**Finding the biaxial strain in the (001) plane that gives Ge2Sn (C2/m) a chosen density**

At which biaxial strain in the (001) plane does the density of Ge2Sn (C2/m) reach 5.038 g/cm³, within 0.010 g/cm³? Calculations with PBE+D3 in CP2K answer this. Calculations are available only at 0, +1, +2 and +3 %.

At 0 %, the first run gives 5.244 g/cm³. So far the result is too high, and stretching a crystal usually lowers its density. The search therefore continues with +1 %, giving 5.173 g/cm³. Through the last two results, a straight line meets the target at about +2.9 %, so the next run is at +3 %. It gives 5.032 g/cm³. That is close enough to 5.038 g/cm³. The search needed three runs in all.

For reference, the runs are listed below in the order they were made.

```
strain (%)  density (g/cm³)
0                     5.244
1                     5.173
3                     5.032
```